Finding the pressure that gives Li2FeIrO4 (R-3m) a chosen density

The question is which pressure brings the density of Li2FeIrO4 (R-3m) to 6.97 g/cm³, within 0.02 g/cm³. Runs with MACE-MPA-0 in MACE 0.3.16 are used to find it. The calculations are available only at the following settings: 0, 1.5, 3 and 6 GPa.

The first run, at 1.5 GPa, gives 6.88 g/cm³. It is known that pressure raises the density. With the current value too low, this fixes the side on which the next setting lies. The run at 3 GPa gave 6.98 g/cm³. This result lies within the tolerance, so the search ends here.